Using PBEsol in VASP, we look for the biaxial strain in the (001) plane at which ZrTi2TaSi4 (Cmmm) reaches a density of 6.60 g/cm³, allowing a deviation of 0.01 g/cm³. Runs exist for -2.25, -1.5, -0.75 and 0 % and for no other settings, so the question has to be answered on this grid.

The search begins at 0 %, where the value is 6.48 g/cm³. As stretching a crystal usually lowers its density, and the present value is too low, the search moves towards -1.5 %. With this setting we obtain 6.56 g/cm³. The linear estimate from the last two runs is about -2.25 %. The nearest available setting is -2.25 %, and there the value is 6.61 g/cm³. The search ends here after three runs. At -2.25 % the value is 6.61 g/cm³, which meets the target.